Finding the pressure that gives Sc2TaNbSe6 (R3) a chosen volume per atom

We want to know at which pressure the volume per atom of Sc2TaNbSe6 (R3) comes to 21.887 Å³, allowing a deviation of 0.040 Å³. Calculations with PBE in VASP give the answer. The runs can only be made at the following settings: 0, 0.5, 1 and 2 GPa.

A first calculation at 0 GPa yields 22.585 Å³. To correct a value that is too high, we use the fact that pressure lowers the volume per atom. This leads to 1 GPa, and the run gives 22.208 Å³. From the last two runs, a linear estimate gives about 1.85 GPa. The run at 2 GPa, the nearest setting available, yields 21.866 Å³. This is within the tolerance, so the search ends after three runs.